The question is which of 15 crystals of two elements has a maximum zone-centre phonon frequency without LO shift of 317.74 cm⁻¹, within 20.00 cm⁻¹. I calculate the maximum zone-centre phonon frequency without LO shift with r2SCAN+SOC in the unnamed plane-wave code, one candidate at a time.

We already have the volume per atom for every candidate from earlier calculations. They are:

| candidate | structure | volume per atom (Å³) |
|---|---|---|
| NaIn | Fd-3m | 24.57 |
| ZrO2 | P4_2/nmc | 11.30 |
| GaSb | zinc blende | 28.82 |
| ScS | rock salt | 17.67 |
| ScAs | rock salt | 20.51 |
| InN | wurtzite | 15.58 |
| TiO2 | P4_2/nmc | 9.84 |
| InSb | zinc blende | 35.23 |
| ScSe | rock salt | 20.36 |
| CdS | wurtzite | 25.38 |
| ZrZn2 | cubic Laves | 16.49 |
| La3Pb | Cu3Au type | 32.55 |
| CdTe | wurtzite | 35.29 |
| InN | zinc blende | 15.61 |
| ScSb | rock salt | 25.43 |

Among crystals of two elements, a larger volume per atom mostly goes with a lower maximum zone-centre phonon frequency without LO shift, according to earlier results. That guides which candidate I try.

1. The first candidate is GaSb, with a maximum zone-centre phonon frequency without LO shift of 222.72 cm⁻¹.
2. Since the result lies below the target, I pick NaIn, whose volume per atom is smaller at 24.57 Å³. It gives 175.39 cm⁻¹.
3. The value for NaIn moves away from the target, which shows that the volume per atom is not the whole story. Since the result lies below the target, I pick ScS, whose volume per atom is smaller at 17.67 Å³. It gives 315.81 cm⁻¹.

It falls within the tolerance, so this crystal is the one, found after three runs.